Task: among 8 crystals that contain phosphorus, find one with a density of 5.228 g/cm³, within 0.050 g/cm³. Each candidate is calculated in turn with PBE in VASP.

For every candidate, the mean atomic mass is already available:

| candidate | mean atomic mass (u) |
|---|---|
| Al4Sb2AsP (P-42m) | 57.17 |
| MgVP2 (P6_3/mmc) | 34.30 |
| BeInP (P4/nmm) | 51.60 |
| AlIn5P6 (Pm) | 65.58 |
| AlIn5P6 (Immm) | 65.58 |
| Al2Ga3As3P2 (Imm2) | 54.98 |
| Li6AsP (P-6m2) | 18.44 |
| Al4GaIn3As2P6 (Cm) | 53.61 |

For crystals that contain phosphorus, those with a higher mean atomic mass mostly have a higher density. This guides the choice.

First candidate: Al2Ga3As3P2. Result: 4.061 g/cm³.

The value is too low. A higher mean atomic mass should help, so we try AlIn5P6 (Immm) (65.58 u). It gives 5.196 g/cm³.

This is the crystal we were looking for.